What biaxial strain in the (001) plane brings the density of Mn2FeCo (Pmmm) to 8.84 g/cm³? We accept anything within 0.01 g/cm³ and find it with LDA calculations in VASP 6.6.1. The list of possible settings is short: 0, +0.5, +1 and +1.5 %. Nothing outside that list can be run.

We begin at +0.5 %, which gives 8.94 g/cm³.

The result is too high. It helps to recall that stretching a crystal usually lowers its density. Following that, we try +1.5 %, which gives 8.84 g/cm³. Close enough, so no further runs are needed.